**Selecting from crystals of space group P4/mmm by shear modulus**

Using VASP with PBE, we screen 11 crystals of space group P4/mmm one by one for a shear modulus of 9.0 GPa within 2.0 GPa.

From earlier calculations, the candidates have the following volumes per atom:

| candidate | volume per atom (Å³) |
|---|---|
| MgSnSe2 | 24.75 |
| TaNbSi2 | 17.05 |
| La2AlRuO6 | 11.84 |
| InH2F | 15.65 |
| TiNbH4 | 7.61 |
| MgZnSe2 | 20.15 |
| LiInSe | 25.90 |
| CdPbF4 | 15.73 |
| K4SeS | 36.72 |
| Mg2ZrTiO6 | 12.57 |
| KHf2BiO6 | 14.02 |

Guided by earlier results, in which crystals of space group P4/mmm with a larger volume per atom mostly show a lower shear modulus, the search proceeds accordingly.

For InH2F, the first candidate, the shear modulus is 26.5 GPa. The result exceeds the target. Next is MgZnSe2, with a larger volume per atom of 20.15 Å³, which yields 36.4 GPa. MgZnSe2 departs from the expected trend, moving away from the target. Factors beyond the volume per atom matter, and the search continues. To lower the result, the next candidate has a larger volume per atom: LiInSe at 25.90 Å³, yielding 12.0 GPa. Too high. A larger volume per atom is needed, so K4SeS (volume per atom 36.72 Å³) is calculated, giving 9.0 GPa. The search stops here: this is the crystal sought.